This entry finds the share of Sr replaced by Ba at which the mean nearest-neighbour distance of SrAlSiH (P3m1) reaches 2.135 Å, within 0.002 Å. Calculations with PBEsol in VASP 6.6.1 supply each value. Only the settings 0, 33.3, 66.7 and 100 % are available for this search.

Starting at 100 %, the calculation gives 2.140 Å. The first result, from a setting at the end of the range, lies above the target. The remaining settings all lie on one side, and the search picks 33.3 % from them. This run returns 2.124 Å. A linear estimate from the last two runs puts the target near 79 %. The run at 66.7 %, the closest setting available, gives 2.131 Å. No available setting meets the target of 2.135 Å. It lies between the results for the neighbouring settings 66.7 % and 100 %, neither of which comes close enough. The nearer one, 66.7 %, gives 2.131 Å, and linear interpolation places the target near 81 %.